This section determines, by SevenNet-l3i5 calculations in SevenNet, the biaxial strain in the (001) plane for which the volume per atom of SrHg2Si2 (Imm2) is 23.781 Å³, within 0.060 Å³. No settings other than -2.4, -1.2, 0, +1.2 and +2.4 % are accessible to calculation.

A first calculation at 0 % gives a value of 23.340 Å³.

At this stage the result was too low. It is known that stretching a crystal usually gives it more volume. Accordingly, the search moved to +1.2 %, where the calculated value was 23.614 Å³.

The straight line through the two most recent points crosses the target at about +1.9 %. A run at +2.4 %, the nearest available setting, gives 23.914 Å³.

The search ended without a matching setting. The results for +1.2 % and +2.4 %, adjacent among the available settings, bracket the target of 23.781 Å³, yet both lie outside the tolerance. The nearest result, 23.914 Å³, belongs to +2.4 %, and a straight line between the two results reaches the target at approximately +1.9 %.

In order of execution, the runs were as follows.

| strain (%) | volume per atom (Å³) |
|---|---|
| 0 | 23.340 |
| 1.2 | 23.614 |
| 2.4 | 23.914 |